For MgSiO3 (Cmcm), we look for the strain along [100] under uniaxial stress that brings the minimum direct gap to 8.96 eV, allowing a tolerance of 0.04 eV. Each run is a DD-RSH-CAM calculation in VASP 6.6.1. The crystal structures were not relaxed with the same method. That step had already been done with HSE06. Only the following settings can be computed: -1.2, 0, +1.2 and +2.4 %.

At 0 %, the first calculation yields 9.04 eV.

We are too high so far, but one point alone does not show the direction. A run at -1.2 % gives 9.21 eV.

Since the last change went in the wrong direction, we turn to +1.2 %, on the opposite side. The result is 8.84 eV.

Between 0 % and +1.2 % there is no further setting to try, and the target of 8.96 eV sits between their results without either one being close enough. We therefore report 0 %, whose result of 9.04 eV is the closer one. If the value changed linearly between the two, the target would be reached at about +0.5 %.